Problem: find the biaxial strain in the (100) plane at which the volume per atom of Mg2Cu2SiGeO8 (Imm2) reaches 9.805 Å³ within 0.020 Å³. The volume per atom is calculated with PBEsol in VASP. Runs can be performed at 0, +1.2, +2.4 and +3.6 %, and at no other setting.

A first calculation at +2.4 % returns 10.078 Å³. The current result is too high, and stretching a crystal usually gives it more volume. The search therefore moves to +1.2 %. Result: 9.934 Å³. Assuming a straight line through the last two results, the target lies near +0.1 %. The run is made at the closest available setting, 0 %, and gives 9.794 Å³. The result lies within the tolerance, so the search ends here.